The aim here is to find the pressure for which TiNiSn (half-Heusler) has a density of 7.28 g/cm³, to within 0.02 g/cm³. Calculations were carried out with GPAW at the r2SCAN level. Runs are available at 0, 2.5, 5 and 7.5 GPa and at no other settings.

A calculation at 5 GPa gives a value of 7.52 g/cm³. The value obtained so far is too high. Since pressure raises the density, the next run was made at 2.5 GPa, which gives 7.40 g/cm³. From the last two runs, a linear estimate puts the target at approximately 0.0 GPa. At 0 GPa, the closest available setting, the value is 7.27 g/cm³. This meets the target within the tolerance, and the search is therefore complete.

The runs discussed in this section are tabulated below in order of execution.

```
pressure (GPa)  density (g/cm³)
5                          7.52
2.5                        7.40
0                          7.27
```